The question is this. At what share of Te replaced by Se does the maximum zone-centre vibration frequency of Te (P3_221) reach 214 cm⁻¹, within 3 cm⁻¹? We answer it with PBE+D3(BJ) calculations in VASP 6.6.1. Only a fixed set of settings is allowed: 0, 33.3, 66.7, 83.3 and 100 %.

To begin, we take 83.3 %. This yields 206 cm⁻¹.

That is too low. One run cannot show which way to go, so we try a second setting, at 100 %. It gives 220 cm⁻¹. Settings 83.3 % and 100 % sit next to each other. Their results lie either side of 214 cm⁻¹. Neither falls within the tolerance. The best available is 100 %, at 220 cm⁻¹. Drawing a line between the two results gives about 93 %.